This section describes a search for the pressure at which the calculated effective hole mass of SiSn3O8 (Cmmm) equals 1.44 mₑ within 0.01 mₑ. All runs used AM05 as implemented in VASP 6.6.1. Prior to these calculations, the geometries were optimised with PBE. Runs are available at 0, 5, 10, 15 and 20 GPa and at no other settings.

The initial setting of 0 GPa results in 1.54 mₑ. Since the first run was made at an extreme setting and the value obtained was too high, the remaining settings all lie on one side. Of these, 10 GPa is the next, and it gives 1.47 mₑ.

The last two values, joined by a straight line, point to about 14.3 GPa. Since 15 GPa is the closest available setting, it was used next and gives 1.44 mₑ. With the target of 1.44 mₑ now matched within the tolerance, the search ends after three runs.

The table below lists all the calculations described above in the order in which they were carried out.

| pressure (GPa) | hole mass (mₑ) |
|---|---|
| 0 | 1.54 |
| 10 | 1.47 |
| 15 | 1.44 |